Runs with r2SCAN in Quantum ESPRESSO 7.5 are made on 9 crystals that contain cadmium, one candidate at a time, to find one with a band gap of 2.22 eV to within 0.10 eV. The crystal structures had been relaxed beforehand with PBE.

The mean atomic mass is available for all the candidates, as follows.

| candidate | mean atomic mass (u) |
|---|---|
| RbKCd2Cl6 (P4/mmm) | 56.2 |
| RbCdCl3 (cubic perovskite) | 60.8 |
| ZnAl4CdO8 (F-43m) | 29.6 |
| CdPdO2 (Pmna) | 62.7 |
| CdS (R3m) | 72.2 |
| Li6CdCl8 (Fm-3m) | 29.2 |
| Cd2HgS3 (P3m1) | 86.9 |
| BaCd3O4 (Pm-3m) | 67.3 |
| CdO (rock salt) | 64.2 |

The choice is steered by earlier results for crystals that contain cadmium, in which mean atomic mass and band gap mostly move in opposite directions, a higher mean atomic mass going with a smaller band gap.

Starting with ZnAl4CdO8: 3.62 eV. As the result is above the target, the next candidate should have a higher mean atomic mass. RbKCd2Cl6, at 56.2 u, comes out at 2.30 eV. This crystal meets the target of 2.22 eV, so no further candidates need checking.